This search looks for the biaxial strain in the (11-20) plane at which the in-plane stress of SiC (wurtzite) comes to -9.19 GPa, within 0.90 GPa. Each run uses PBEsol in VASP 6.6.1. Only the values -1.6, -0.8, +0.8 and +1.6 % can be sampled in the calculations.

The first run, at -0.8 %, gives -4.51 GPa. The last value was too high. It is known that more stretching needs more tensile stress. This points to -1.6 % as the next setting. The run gave -9.17 GPa. This is within the tolerance of the target. The search ends here.